# The biaxial strain in the (001) plane at which Li4GeO4 (P-1) reaches a given strain normal to the plane

The task here is to find the biaxial strain in the (001) plane at which the strain normal to the plane of Li4GeO4 (P-1) comes to −0.74 %, within 0.20 %. We answer it by calculation with rigid-ion Morse in LAMMPS 22 Jul 2025. For this question the available settings are -2, -1, +1 and +2 %, and the answer must be drawn from among them.

The search starts at −1 %, where the calculation gives 0.87 %. The value so far is too high. Since a crystal that is stretched in a plane usually gets thinner across it, the next setting lies on the side that corrects this, and it is +2 %. It gives −1.62 %. A straight line through the last two runs reaches the target at about +0.9 %. The nearest setting available is +1 %, which gives −0.81 %. This is close enough to the target, and no further run is needed.